A density of 2.446 g/cm³ is wanted, within 0.100 g/cm³. The candidates are 11 crystals of space group R32. Each is calculated in turn, with PBE in the unnamed plane-wave code.

The mean atomic mass is already known for each candidate. It is listed below.

| candidate | mean atomic mass (u) |
|---|---|
| P | 31 |
| Ca3ScN2 | 32 |
| C | 12 |
| Sn3S5 | 65 |
| Mg5Te | 42 |
| Ba2B | 95 |
| Zr3S2 | 68 |
| In | 115 |
| LiAl2O3 | 18 |
| SiO2 | 20 |
| Ca3MgN2 | 29 |

It has been found for crystals of space group R32 that, where the mean atomic mass is higher, the density is mostly higher as well. This guides the search.

The search begins with Ba2B. It gives 4.670 g/cm³. The result is too high. A lower mean atomic mass is therefore sought. Mg5Te is chosen (42 u), and it gives 2.897 g/cm³. From a straight line through the last two results, about 29 u is expected for the mean atomic mass. Ca3MgN2 is nearest among those left, with 29 u. It gives 2.416 g/cm³. The search ends with Ca3MgN2. Its result, 2.416 g/cm³, meets the target of 2.446 g/cm³. The total is three runs.